We looked for a crystal with a refractive index of 2.276, within 0.020, among 11 crystals that contain silicon. Each candidate was calculated in turn with r2SCAN+D3(BJ) in the unnamed plane-wave code. Previous calculations supplied the band gap of all candidates, which are set out in the following table.

| candidate | structure | band gap (eV) |
|---|---|---|
| Si3CO8 | C2/m | 3.7 |
| Zr2SiGeO8 | I-4m2 | 5.3 |
| SrSiO3 | cubic perovskite | 3.9 |
| ZnCu2SiS4 | Pmn2_1 | 1.9 |
| SiC3N4 | Pm | 1.8 |
| ZnAg2SiS4 | Pmn2_1 | 1.9 |
| Sr2SiGeO6 | Fm-3m | 2.2 |
| Si3SnO8 | Immm | 4.7 |
| Ba2SiO4 | I4/mmm | 3.4 |
| Th2SiGeO8 | I-4m2 | 5.2 |
| Si3CN4 | Pm | 1.3 |

Among crystals that contain silicon, a larger band gap had mostly gone with a lower refractive index in earlier results. The choice of candidates followed this trend.

A first calculation, for Si3SnO8, gave a refractive index of 1.862. Too low a value led to Sr2SiGeO6, whose band gap of 2.2 eV was smaller. The calculation gave 1.971. The result fell short of the target, and a candidate with a smaller band gap was chosen, Si3CN4 at 1.3 eV. This gave 2.275. This result met the target of 2.276 within the tolerance, so the crystal sought had been identified after three runs.